The aim is to find the pressure at which the change in volume per atom of CuPt3 (Pmmm) reaches −2.310 % within 0.200 %. Each run uses PET-MAD-S 1.6 in UPET. Only the settings 2.5, 5, 7.5 and 10 GPa are available for calculation.

A first calculation at 10 GPa gives −4.167 %. At the starting setting, which lies at one end of the range, the value came out too low. All remaining candidates lie on one side of this setting. Of these, 7.5 GPa was run next. Its result is −3.230 %. A linear estimate gives about 5.0 GPa. The nearest setting that can be used is 5 GPa. It gives −2.229 %. The deviation from −2.310 % is within the tolerance. In total, the search took three runs.